Among 10 crystals of space group P3m1 that contain nitrogen, a crystal with a formation energy of 0.490 eV/atom within 0.040 eV/atom is sought. The formation energy is obtained for one candidate after another from PBE calculations in VASP 6.6.1.

Earlier calculations provide the volume per atom for each candidate. These values are given in the following table.

| candidate | volume per atom (Å³) |
|---|---|
| ZnGeN2 | 11.99 |
| HgSnPN | 21.90 |
| Hf3Mo3CN5 | 11.05 |
| Ga2InSbN2 | 17.65 |
| Ti2CrCN2 | 9.47 |
| ScAl2Ga3N6 | 11.85 |
| AlGa2As2N | 19.45 |
| AlMoN2 | 11.33 |
| Al2GaSbN4 | 12.76 |
| Cr2WMoN4 | 9.19 |

Earlier results for crystals of space group P3m1 that contain nitrogen show that those with a larger volume per atom mostly have a higher formation energy. This guides the choice of the next candidate.

The search begins with Hf3Mo3CN5. Its formation energy is calculated as -0.873 eV/atom. Since the result falls short of the target, the next candidate should have a larger volume per atom. This is HgSnPN (21.90 Å³), which gives 0.491 eV/atom. This is the crystal in question, and no further candidates are examined.